**Search among crystals that contain phosphorus for a target effective hole mass**

I looked among 13 crystals that contain phosphorus for an effective hole mass of 3.02 mₑ, within 0.08 mₑ. The effective hole mass was calculated for one candidate after another, with PBE in CP2K. Before the calculations, the crystal structures had been relaxed with PBEsol. The table below lists the minimum direct gap of each candidate, taken from earlier calculations.

| candidate | minimum direct gap (eV) |
|---|---|
| BaPO3 (P2_1/c) | 5.4 |
| Ga5SbAs2P2 (I-4m2) | 0.5 |
| ZrP2S6 (Fdd2) | 2.1 |
| BPS4 (I-4) | 2.4 |
| LiPN2 (I-42d) | 4.7 |
| AlGa4P5 (R3m) | 1.8 |
| Al2In3SbP4 (Cm) | 0.4 |
| Ga7As3P4 (Cm) | 1.2 |
| Al5Sb2P3 (I-4m2) | 0.9 |
| Ga5AsP4 (R3m) | 1.3 |
| GaIn6P7 (R3m) | 0.5 |
| AlGaInP3 (P3m1) | 1.1 |
| AgPS2 (R-3) | 1.7 |

Among crystals that contain phosphorus, earlier results show that those with a larger minimum direct gap mostly have a larger effective hole mass. I used this to guide the choice.

I started with Al5Sb2P3, which gives 0.27 mₑ.

The result lies below the target, so the next candidate was BaPO3, with a larger minimum direct gap of 5.4 eV. Its result is 3.04 mₑ.

This is the crystal sought, with a value that matches 3.02 mₑ within the tolerance.